## Picking a crystal from films that contain selenium by its electron affinity

The question is which of 10 films that contain selenium has an electron affinity of 3.783 eV, within 0.030 eV. I calculated candidates one at a time using PW91 in GPAW. Structure relaxation was done earlier with PBE, and I kept those structures here.

From earlier calculations I have the band gap for every candidate:

| candidate | crystal structure | film | band gap (eV) |
|---|---|---|---|
| MnCdSe2(11-20) | R3m | 8.6 Å | 0.5 |
| Ge2SnTe2Se(11-20) | P3m1 | 8.4 Å | 0.7 |
| K6Au6Ge3Se8S4(010) | – | 10 Å, S at the surface | 1.5 |
| K6Au6Ge3Te4Se8(010) | – | 10 Å, Te at the surface | 1.3 |
| Pb3TeSe2(100) | Immm | 8.9 Å | 0.9 |
| Sc2GeTe2Se2(010) | Imm2 | 8.7 Å | 0.7 |
| Mg2SeS(11-20) | P3m1 | 10.4 Å | 3.0 |
| ZnCdSeS(11-20) | P3m1 | 6.2 Å | 2.0 |
| ZnCd3Te2Se2(010) | Cm | 8.9 Å | 1.4 |
| ZnCd2SeS2(010) | Imm2 | 6.2 Å | 1.6 |

In earlier results for films that contain selenium, the electron affinity is mostly smaller when the band gap is larger. This trend guides the choice.

For Mg2SeS(11-20), the first one I calculated, the electron affinity is 3.318 eV. Below the target, so I went to a smaller band gap. ZnCd2SeS2(010) (1.6 eV) gives 4.179 eV. By a straight line through the two latest results, the target lies near a band gap of 2.2 eV. So next is ZnCdSeS(11-20), at 2.0 eV: 4.015 eV. After three runs, the search ends without a match. Going by the results so far and the rule I used to pick candidates, the crystal I am after should have a band gap between 2.0 eV and 3.0 eV, but none of the untried candidates falls in that range. The closest I got was ZnCdSeS(11-20), at 4.015 eV.